The question is which of 10 films that contain sulfur has a work function of 4.889 eV, within 0.060 eV. The work function is calculated for one candidate at a time with r2SCAN in the unnamed plane-wave code.

Earlier calculations provide mean nearest-neighbour distance for all candidates, as summarised below.

| candidate | crystal structure | film | mean nearest-neighbour distance (Å) |
|---|---|---|---|
| Cu2PS4(100) | I-42m | 13.3 Å | 2.10 |
| CoMo2S4(110) | C2/m | 9.2 Å | 2.29 |
| Sn2SeS(11-20) | R-3m | 6.3 Å | 2.77 |
| CoSbS(100) | Pmn2_1 | 7.2 Å | 2.24 |
| Ti3S2O(10-10) | – | 8 Å, O at the surface | 2.29 |
| Sn4S5(001) | I4/m | 5.5 Å | 2.58 |
| Ni3S2(0001) | R32 | 9.5 Å | 2.21 |
| NiSbS(001) | P2_13 | 11.7 Å | 2.38 |
| TiS(10-10) | – | 8 Å, S at the surface | 2.38 |
| MgNb2S4(100) | Pnnm | 14.3 Å | 2.47 |

Previous results on films that contain sulfur were used as a guide. For these, a larger mean nearest-neighbour distance has mostly been accompanied by a smaller work function. A first calculation for NiSbS(001) yields 4.798 eV. As the result is below the target, CoMo2S4(110) was chosen next for its smaller mean nearest-neighbour distance (2.29 Å). This gives 4.902 eV. This is therefore the crystal that was being looked for, with the target of 4.889 eV met within tolerance.